Which of the 11 crystals that contain platinum has a maximum atomic spin moment of 2.88 μB? A result within 0.07 μB is accepted, and the maximum atomic spin moment is obtained for each candidate separately from PBE calculations in FLEUR MaX-R8.1. Prior to these calculations, each crystal structure was relaxed with PBEsol.

For each candidate, the density of states near the Fermi level has been calculated previously. These values are collected in the table.

| candidate | DOS within 0.2 eV of the Fermi level (states/eV per atom) |
|---|---|
| CoCuPt (P3m1) | 0.916 |
| FePt (I4_1/amd) | 0.852 |
| Co3PdPt2 (P4/mmm) | 1.098 |
| MnGaPt2 (Heusler) | 0.511 |
| MnFePd5Pt (Pmmm) | 0.721 |
| MnPtP (half-Heusler) | 0.333 |
| MnInNiPt (F-43m) | 0.590 |
| Co2NiPt (P3m1) | 0.856 |
| CoNiPt2 (Pmmm) | 1.142 |
| Fe2PdPt (I4/mmm) | 0.621 |
| Co4PdPt5 (P4/m) | 1.397 |

Among crystals that contain platinum, a higher density of states near the Fermi level has mostly been found to go with a smaller maximum atomic spin moment. The choice of candidates is guided accordingly. The first candidate is Co4PdPt5, and its maximum atomic spin moment is found to be 1.92 μB. Since the result falls short of the target, the next candidate should have a lower density of states near the Fermi level. Co3PdPt2 is chosen (1.098 states/eV per atom), and 1.90 μB is obtained. Against expectation, Co3PdPt2 has taken the search further from the target. Thus the density of states near the Fermi level alone does not decide the outcome, and further candidates must be tried. A value below the target calls for a crystal with a lower density of states near the Fermi level. The choice falls on MnFePd5Pt (0.721 states/eV per atom), which yields 3.77 μB. If the last two results are joined by a straight line, the target corresponds to a density of states near the Fermi level of roughly 0.900 states/eV per atom. Among those not yet calculated, CoCuPt (0.916 states/eV per atom) is nearest, and the result is 1.79 μB. Drawing a straight line through the two most recent results places the target near a density of states near the Fermi level of 0.809 states/eV per atom. The candidate closest to this is FePt (0.852 states/eV per atom), which yields 2.87 μB. The crystal sought has thus been found, after five runs.